# Which of the crystals that contain magnesium has the wanted band gap

14 crystals that contain magnesium. Looking for a band gap of 2.7 eV (within 0.1 eV). One calculation per candidate, optB86b-vdW in VASP 6.6.1. The table lists the formation energy for each candidate. These values come from earlier calculations.

| candidate | structure | formation energy (eV/atom) |
|---|---|---|
| MgMnBi | half-Heusler | 0.21 |
| Mg3ZnO4 | P4/mmm | -2.61 |
| Mg2Hg3SeS4 | R3m | -0.68 |
| Mg2ZnO3 | P-6m2 | -2.45 |
| MgGeAs2 | I-42d | -0.26 |
| Na2MgSn | P6_3/mmc | -0.24 |
| Y3Mg2Zn | P-3m1 | -0.17 |
| LiMgAuPd | F-43m | -0.51 |
| MgPb5Te3Se3 | P3m1 | -0.37 |
| SrMg2O3 | Immm | -2.92 |
| MgCd5Te3Se3 | P3m1 | -0.55 |
| Mg2Ge3 | C2/m | -0.04 |
| BaMg2O3 | Immm | -2.88 |
| Mg5Se3S2 | I-4m2 | -1.39 |

Earlier results on crystals that contain magnesium: as the formation energy rises, the band gap mostly falls. A higher formation energy usually means a smaller band gap. This guides which candidate to try.

1. First calculation, MgCd5Te3Se3: 0.3 eV.
2. Too low a result points to a lower formation energy, and Mg3ZnO4, at -2.61 eV/atom, is calculated next, yielding 2.6 eV.

The crystal we looked for is found. The search ends.